Which of 12 crystals that contain oxygen has a band gap of 4.8 eV, within 0.1 eV? We answer this by calculating the band gap with rev-vdW-DF2 in CP2K, one candidate after the other. The crystal structures were relaxed beforehand with r2SCAN, a different method from the one used for these values.

The table below lists the mean atomic mass of each candidate, which is already known.

```
candidate   structure  mean atomic mass (u)
YTaO4           I-4m2                    56
Ba3CaNb2O9   P6_3/mmc                    52
Sr2Hf2TeO5       I422                    74
KCO2             C2/m                    21
Zr2HfTiO8        C222                    45
ZrHfTa2O8          Pm                    63
Ba3ZrTi2O9       Pmm2                    50
SrCaTaGaO6        I-4                    47
Na2MoO4        spinel                    29
Sr3Zr2HfO9     P4/mmm                    51
LuNbO4           P2/c                    55
Si3GeO8            C2                    24
```

For crystals that contain oxygen, earlier results suggest that the band gap is mostly smaller when the mean atomic mass is higher. The choice of candidates follows this trend.

The first candidate is Na2MoO4, and its band gap comes out as 4.5 eV. The target lies above this result, so the search continues with Si3GeO8, which has a lower mean atomic mass of 24 u. It yields 4.8 eV. Since this matches 4.8 eV within the tolerance, the search ends with this crystal.